The volume per atom of TaW3Mo2 (Cm) was calculated with SIESTA at the LDA level for several values of the strain along [010] under uniaxial stress, until a value of 15.547 Å³ was reached within 0.010 Å³. The available settings are restricted to -3, -2, -1 and 0 %.

A value of 15.578 Å³ resulted from the initial run at 0 %.

The value obtained so far was too high. Since stretching a crystal usually gives it more volume, the search moved to -1 %, which gave 15.520 Å³.

The target of 15.547 Å³ falls between the results obtained with -1 % and 0 %, which are neighbouring settings, yet neither result lies within the tolerance. The nearer value, 15.520 Å³, corresponds to -1 %. An estimate of approximately -0.5 % is obtained by linear interpolation.